Which of 8 crystals of space group P4/mbm that contain gallium has a lattice parameter a of 7.33 Å, to within 0.09 Å? Each candidate is calculated in turn with PBEsol in GPAW 26.7.0.

Known values of mean atomic mass for the candidates are as follows.

```
candidate	mean atomic mass (u)
Nb3Ga2	83.6
Ga5W2	102.3
Zr3Ga2	82.6
Li2Ga5	51.8
Mn2Ga5	65.5
Hf3Ga2	135.0
V2Ga5	64.4
Ta3Ga2	136.5
```

Earlier results for crystals of space group P4/mbm that contain gallium show that those with a higher mean atomic mass mostly have a smaller lattice parameter a, which guides the choice of candidate.

The first candidate is Nb3Ga2, with a lattice parameter a of 6.88 Å.

The value is below the target. The next candidate has a lower mean atomic mass: Mn2Ga5, at 65.5 u, which gives 8.70 Å.

A straight line through the last two results puts the target at a mean atomic mass of about 79.1 u. Of the candidates left, Zr3Ga2 comes nearest (82.6 u), and it gives 7.29 Å.

This crystal is therefore the one that was looked for, and no further candidates need checking.